Using CP2K and rev-vdW-DF2, we sought the strain along [0001] under uniaxial stress at which the mean nearest-neighbour distance of GaIn3As4 (R3m) comes to 2.623 Å, with a tolerance of 0.001 Å. Runs are available only at 0, +1.2, +2.4 and +3.6 %.

First result: 2.610 Å, at 0 %. Because stretching a crystal usually moves its atoms apart, a result that is too low points to +1.2 %. That run gives 2.617 Å. A straight line through the last two runs reaches the target near +2.2 %. The nearest available setting, +2.4 %, gives 2.623 Å. That matches 2.623 Å within tolerance, so the search stops here, after three runs.